Searching crystals that contain oxygen for a given shear modulus

Among 13 crystals that contain oxygen I want to find one with a shear modulus of 34 GPa, within 2 GPa. The shear modulus is computed with SevenNet-0 in SevenNet 0.13.0 for one candidate after another. The table below lists the volume per atom of every candidate, taken from earlier calculations.

| candidate | structure | volume per atom (Å³) |
|---|---|---|
| Zr6SnPbO8F12 | F-43m | 12.10 |
| Ga2In2SiO8 | C2/m | 12.50 |
| Ba2Zr3PbO9 | P4/mmm | 15.24 |
| TaNb3O8 | Cmmm | 12.22 |
| La2Ti3PdO10 | I-4m2 | 12.64 |
| Mg4SiSnO8 | C2/m | 10.97 |
| Na6IBrO2 | P4/mmm | 20.33 |
| MgGeO3 | Pnma | 9.57 |
| Ti2FeNiO6 | R3 | 10.65 |
| SiO2 | P6_222 | 14.02 |
| Bi4PIO4 | C2/m | 19.78 |
| Rb2ZnSeSO6 | R-3m | 15.90 |
| CeSnO4 | C2/c | 13.38 |

I rely on a pattern seen earlier for crystals that contain oxygen: those with a larger volume per atom mostly show a lower shear modulus.

To begin, I calculate Rb2ZnSeSO6 and obtain a shear modulus of 7 GPa.

Since the value lies below the target, I choose a crystal with a smaller volume per atom. This is Ga2In2SiO8 (12.50 Å³), which gives 58 GPa.

A linear estimate from the last two runs gives a volume per atom of about 14.10 Å³. The closest candidate still available is SiO2, at 14.02 Å³, and it comes out at 33 GPa.

The result lies within the tolerance of the target, which makes this the crystal I wanted.